Picking a crystal by minimum direct gap among crystals that contain oxygen

Using the unnamed code with RS-DDH, candidates from 8 crystals that contain oxygen are calculated one by one until the minimum direct gap matches 2.340 eV within 0.050 eV. Structures were not relaxed with the method used here but earlier, with r2SCAN. The mean atomic mass of each candidate is already known and is listed below:

```
candidate  structure  mean atomic mass (u)
K2TaNbO6         R3m                    45
Cs2BiSbO4         C2                    83
TaNbAg2O6         R3                    59
Ag2BiSbO4         C2                    76
Na2TaNbO6         R3                    42
TaNbH2O6          R3                    37
Li2TaNbO6         R3                    38
K2BiSbO4          C2                    59
```

To pick the next candidate, we use a trend seen in earlier results for crystals that contain oxygen: a higher mean atomic mass mostly comes with a smaller minimum direct gap.

1. First, TaNbH2O6 is calculated, giving 4.418 eV.
2. Too high. A higher mean atomic mass is needed, so Ag2BiSbO4 (76 u) is next, giving 2.321 eV.

This crystal matches the target of 2.340 eV within the tolerance, so it is the one we were looking for.